Finding a crystal with a chosen density among crystals of space group I-4

Out of 10 crystals of space group I-4, the goal is one with a density of 5.553 g/cm³, within 0.040 g/cm³. Candidates are calculated one after another with PET-MAD-S 1.6 in UPET 0.3.1.

The mean atomic mass of each candidate, known in advance, is listed here.

| candidate | mean atomic mass (u) |
|---|---|
| ZnCdSi2As4 | 67 |
| TlCuSn2P4 | 79 |
| CuAgHgGeS4 | 72 |
| VAlSn2O8 | 37 |
| CdAg2SiSe4 | 84 |
| ZnCu2GeTe4 | 97 |
| AlGa4Bi5 | 135 |
| Cd4HgTe5 | 129 |
| HgAl2Se4 | 81 |
| ZnCdSn2As4 | 89 |

For crystals of space group I-4, previous results suggest that the mean atomic mass and the density tend to rise together. So a candidate with a higher mean atomic mass is likely to have a higher density as well.

I started with HgAl2Se4, which gives 5.182 g/cm³. Too low. A higher mean atomic mass should help, so ZnCdSn2As4 is next, with a mean atomic mass of 89 u, and it gives 5.537 g/cm³. So this crystal is the one, found after two runs.